### Screening crystals of three elements for a target minimum direct gap

Among 14 crystals of three elements, the aim is to find a crystal with a minimum direct gap of 6.644 eV, within 0.200 eV. Each candidate is calculated in turn, using WC in GPAW 26.7.0. These calculations start from structures relaxed in a preceding step with LDA. Already known for every candidate, the mean atomic mass is given in the following table.

```
candidate,mean atomic mass (u)
Si2N2O (Cmc2_1),20.04
Si2CO6 (C2),18.24
Li2TeO3 (Cc),31.58
TiSi3C4 (P3m1),22.52
Al2Ga3P5 (Cm),41.80
TiGe3C4 (P3m1),39.23
GaIn3N4 (P6_3mc),58.78
Si3GeO8 (C2),23.74
Sc2AlN3 (C2/m),26.49
ScTaO4 (P-4m2),48.32
Zn2TeSe (P3m1),84.33
ZnCd5Te6 (P3m1),116.09
Mg2ZnO3 (P-3m1),27.00
K4BrCl3 (Pmmm),42.83
```

The choice is guided by earlier results for crystals of three elements, where the minimum direct gap is mostly smaller when the mean atomic mass is higher.

1. For TiSi3C4, the first crystal calculated, the minimum direct gap is 1.079 eV.
2. With the last result too low, Si2CO6 is chosen next for its lower mean atomic mass of 18.24 u. Its calculation gives 6.616 eV.

With this value the crystal meets the requirement, and no further candidates need to be calculated.